**Search for a target maximum zone-centre phonon frequency without LO shift among crystals of three elements**

This section searches 12 crystals of three elements for one whose maximum zone-centre phonon frequency without LO shift is 1057.62 cm⁻¹, within 30.00 cm⁻¹. Each candidate is calculated separately with PBEsol in the unnamed plane-wave code. The mean nearest-neighbour distance of each candidate, known from earlier calculations, is listed in the following table.

```
candidate         mean nearest-neighbour distance (Å)
ScGaO3 (Cm)                                     1.920
AlIn4As5 (R3m)                                  2.577
InCuPd2 (I4/mmm)                                2.721
PdPtGe (I-4m2)                                  2.516
InCu4Sn (F-43m)                                 2.647
Pb2SO5 (C2/m)                                   1.794
Al2Ga3N5 (R3m)                                  1.916
HfSi2N4 (R3m)                                   1.864
Fe2CoSi (F-43m)                                 2.396
AlIn3As4 (P-43m)                                2.534
AlCuIr2 (P3m1)                                  2.579
W2MoC3 (P-6m2)                                  2.186
```

Previous results for crystals of three elements show mean nearest-neighbour distance and maximum zone-centre phonon frequency without LO shift varying in opposite directions in most cases, those with a larger mean nearest-neighbour distance having a lower maximum zone-centre phonon frequency without LO shift. This was used to direct the search.

ScGaO3 is calculated first and gives 729.80 cm⁻¹.

To raise the result, a candidate with a smaller mean nearest-neighbour distance is selected: Pb2SO5 (1.794 Å), giving 1067.27 cm⁻¹.

As the result lies within the tolerance, the search ended with this crystal.